Calculations with SevenNet-0 in SevenNet 0.13.0 are used to find, among 14 crystals of space group I4/mcm, a crystal with a formation energy of -2.74 eV/atom, within 0.10 eV/atom. The candidates are treated one at a time.

The mean atomic mass of each candidate is already known and is listed in the following table.

| candidate | mean atomic mass (u) |
|---|---|
| SrSnO3 | 51 |
| PdSi2 | 54 |
| CsPbF3 | 79 |
| Au2Sn | 171 |
| SrTiO3 | 37 |
| YGaO3 | 41 |
| In2Ag | 113 |
| CsAgF3 | 60 |
| LaTiO3 | 47 |
| LaGaO3 | 51 |
| MgZrO3 | 33 |
| CuAu2 | 152 |
| LuYO3 | 62 |
| SrRuO3 | 47 |

Among crystals of space group I4/mcm, a higher mean atomic mass has generally been found to accompany a higher formation energy in earlier results. The selection of candidates is guided accordingly. The first candidate is CsAgF3, with a formation energy of -1.85 eV/atom. This value is too high, so a crystal with a lower mean atomic mass is considered next: MgZrO3, whose mean atomic mass is 33 u. It gives -2.71 eV/atom. With this result, the crystal sought has been found, the target of -2.74 eV/atom having been met after two runs.